For CsF (rock salt), the density is to be brought to 2.6 g/cm³, within 0.1 g/cm³, by varying the share of Cs replaced by K. Calculations with PBEsol in VASP supply the values. Only the settings 0, 12.5, 50, 75 and 100 % can be computed.

Run one is made at 50 % and gives 3.8 g/cm³.
This is too high, and one run does not show which direction to take. A second run at 12.5 % gives 4.6 g/cm³.
That step moved away from the target, so the search turns to 100 %, on the opposite side. The result is 2.6 g/cm³.
With the target at 2.6 g/cm³, the result falls within the tolerance. The search therefore stops.